Which of 8 films that contain antimony has an ionisation energy of 5.086 eV, within 0.010 eV? The ionisation energy is calculated for one candidate at a time, with HSE06@PBE in GPAW. All structures were first relaxed with PBE. The values were then calculated on these structures. The following table shows the band gap for each candidate, taken from earlier calculations.

<table>
<tr><th>candidate</th><th>crystal structure</th><th>film</th><th>band gap (eV)</th></tr>
<tr><td>AlGaSbP(11-20)</td><td>–</td><td>8 Å, Sb at the surface</td><td>1.739</td></tr>
<tr><td>In3SbAs2(110)</td><td>–</td><td>13 Å, Sb at the surface</td><td>0.690</td></tr>
<tr><td>Al3Ga2Sb5(010)</td><td>Cm</td><td>6.6 Å</td><td>0.611</td></tr>
<tr><td>In2SbP(110)</td><td>–</td><td>9 Å, P at the surface</td><td>0.805</td></tr>
<tr><td>AlGa2SbPN(010)</td><td>–</td><td>7 Å, Sb at the surface</td><td>2.169</td></tr>
<tr><td>Al2InSb3(11-20)</td><td>P3m1</td><td>9.0 Å</td><td>1.356</td></tr>
<tr><td>AlSb(110)</td><td>zinc blende</td><td>15.4 Å</td><td>1.179</td></tr>
<tr><td>Al2GaSb3(010)</td><td>Imm2</td><td>19.8 Å</td><td>1.149</td></tr>
</table>

Among films that contain antimony, a larger band gap mostly goes with a higher ionisation energy, according to earlier results. The search made use of this.

The search starts with AlGaSbP(11-20). The result is 5.369 eV.

The result is too high. The next crystal, Al2GaSb3(010), has a smaller band gap of 1.149 eV. It yields 4.997 eV.

A linear estimate from the last two results gives a band gap of about 1.290 eV. The closest remaining crystal is Al2InSb3(11-20), at 1.356 eV. Its result is 5.081 eV.

This is the crystal that was looked for. No further crystals were checked.